# Searching over the biaxial strain in the (0001) plane for a target in-plane stress in Hf5NbN6 (P-3m1)

We look for the biaxial strain in the (0001) plane that brings the in-plane stress of Hf5NbN6 (P-3m1) to 3.208 GPa, with a tolerance of 0.400 GPa, using PET-OMAD-S calculations in UPET. Calculations can only be run at the following settings: -1, -0.5, +0.5 and +1 %.

The first run, at +1 %, gives 4.138 GPa. The value so far is too high. Since more stretching needs more tensile stress, the next setting should be -0.5 %, which gives -2.106 GPa. With the target bracketed by the runs at -0.5 % and +1 %, the next choice is +0.5 %. This gives 2.109 GPa. Neither +0.5 % nor +1 % gives a result within the tolerance, even though the target of 3.208 GPa lies between them and they are adjacent settings. The closest result is that of +1 %, namely 4.138 GPa, and a linear estimate places the target at about +0.77 %.